### Biaxial strain in the (11-20) plane needed for a target mean nearest-neighbour distance of In2BSb3 (P-3m1)

For In2BSb3 (P-3m1), the mean nearest-neighbour distance depends on the biaxial strain in the (11-20) plane. Runs with PET-OMAD-S in UPET 0.3.1 find the biaxial strain in the (11-20) plane that gives 2.8348 Å, within 0.0030 Å. Only the settings -2, -1, 0, +1 and +2 % can be computed.

At 0 %, the first run gives 2.8597 Å. The value so far is too high. Since stretching a crystal usually moves its atoms apart, the next setting is -1 %. It gives 2.8346 Å.

This matches 2.8348 Å within the tolerance. The search stops after two runs. An interpolation between runs gives about -0.99 % for exactly 2.8348 Å.